Which of 14 films that contain mercury has an ionisation energy of 5.603 eV, to within 0.040 eV? The ionisation energy is calculated with PBEsol in VASP 6.6.1, one candidate at a time.

The table lists the mean nearest-neighbour distance for each candidate, taken from earlier calculations.

```
candidate,crystal structure,film,mean nearest-neighbour distance (Å)
Mg3HgTe3S(11-20),P3m1,6.7 Å,2.6168
HgS(10-10),P6_3mc,10.8 Å,2.4407
ZnCdHgTe3(010),Imm2,9.0 Å,2.6886
Zn2CdHg3Te6(010),Cm,20.1 Å,2.6896
Mg3Zn2HgO6(100),C2,9.8 Å,1.9493
Zn2HgTe3(11-20),P3m1,8.8 Å,2.6244
HgTe(10-10),P3_121,14.3 Å,2.7412
Cd4HgS5(11-20),R3m,8.3 Å,2.4721
Hg2TeSe(11-20),R3m,9.0 Å,2.6503
HgPbTeS(11-20),R3m,7.2 Å,2.6431
Cd4HgTe5(11-20),R3m,6.9 Å,2.7712
ZnHgSe2(11-20),R3m,4.1 Å,2.4301
CdHg4S5(100),Imm2,4.2 Å,2.4570
ZnHgTeSe(11-20),P3m1,10.8 Å,2.5115
```

In earlier results for films that contain mercury, the ionisation energy was mostly lower where the mean nearest-neighbour distance was larger. This rule, limited to films that contain mercury, informs the selection.

1. The first candidate is HgTe(10-10), with an ionisation energy of 4.896 eV.
2. That is too low, so next comes a crystal with a smaller mean nearest-neighbour distance: ZnHgSe2(11-20), at 2.4301 Å. It gives 5.611 eV.

This is the crystal that was looked for, so the search ends here.